Here we search 10 crystals of space group R-3 for an elastic constant C13 of 72.07 GPa. The tolerance is 1.00 GPa. We calculate one candidate after the other with SevenNet-l3i5 in SevenNet. Here is the volume per atom of each candidate, as found in earlier calculations.

| candidate | volume per atom (Å³) |
|---|---|
| Y2ScAlO6 | 11.68 |
| ZnIn2SiO6 | 10.84 |
| ZnIn2SnO6 | 12.94 |
| In2CdSiO6 | 11.82 |
| Lu4Ti3O12 | 11.31 |
| Ti2SnPbO6 | 15.78 |
| Al3GaSe6 | 22.18 |
| VMnB2O6 | 9.71 |
| ZnIn2GeO6 | 11.64 |
| Li2NbVS6 | 17.84 |

Among crystals of space group R-3, a larger volume per atom mostly goes with a lower elastic constant C13, according to earlier results. That helps us pick the next candidate.

The first candidate is Y2ScAlO6. Its elastic constant C13 comes out as 52.75 GPa. The result is too low. We move to a smaller volume per atom and take VMnB2O6 (9.71 Å³). It gives 71.88 GPa. The search is over after two runs: this crystal is the one we were looking for.